## NbNO (P2_1/c): the biaxial strain in the (001) plane that gives a chosen volume per atom

This section asks which biaxial strain in the (001) plane gives NbNO (P2_1/c) a volume per atom of 10.98 Å³, within 0.03 Å³, and answers it with MACE-MPA-0 calculations in MACE. Calculations can be done at -1.5, 0, +1.5 and +3 % and at no other setting.

A first calculation at 0 % yields 11.14 Å³. It is known that stretching a crystal usually gives it more volume. With the current value too high, the search continues at -1.5 %, which yields 10.96 Å³. This is within the tolerance, and the search ends. Between the runs, an interpolation gives about -1.33 % as the setting for exactly 10.98 Å³.